Among 17 films with (110) faces that contain tin, we want one whose work function comes to 4.034 eV, within 0.040 eV. Calculations run one candidate at a time with PBE in VASP 6.6.1. Earlier calculations give the mean nearest-neighbour distance of each candidate, listed below.

```
candidate	crystal structure	film	mean nearest-neighbour distance (Å)
Sn(110)	I4_1/amd	6.3 Å	3.018
VCo2Sn(110)	Heusler	6.4 Å	2.517
Li2GaPd4Sn(110)	–	9 Å, Ga at the surface	2.620
Ni2PtSn(110)	–	8 Å, Sn at the surface	2.606
SnS2(110)	Pa-3	9.0 Å	2.422
HfNiSn(110)	half-Heusler	10.8 Å	2.589
AlCuSn(110)	–	8 Å, Sn at the surface	2.508
Ni2AuSn(110)	Heusler	4.4 Å	2.621
SiSnC2(110)	I-42d	5.0 Å	1.857
LaAu2Sn(110)	Heusler	5.1 Å	3.021
InAuSn(110)	I4mm	9.3 Å	2.859
AlInAu2Sn2(110)	–	9 Å, Al at the surface	2.770
Ni3Sn4(110)	C2/m	7.7 Å	2.558
SnS(110)	rock salt	10.1 Å	2.778
LuAuSn(110)	half-Heusler	7.1 Å	2.870
ZnCuSn(110)	Fmmm	6.8 Å	2.584
AlFe2Sn(110)	–	8 Å, Sn at the surface	2.564
```

Past results for films with (110) faces that contain tin point the way: a larger mean nearest-neighbour distance has mostly come with a smaller work function, and the choice follows from that.

The search begins with Ni2AuSn(110). Its work function is 4.576 eV. The value lies above the target, and Sn(110), whose mean nearest-neighbour distance of 3.018 Å is larger, is tried next. The result is 4.033 eV. That matches the target of 4.034 eV, and the search ends after two runs.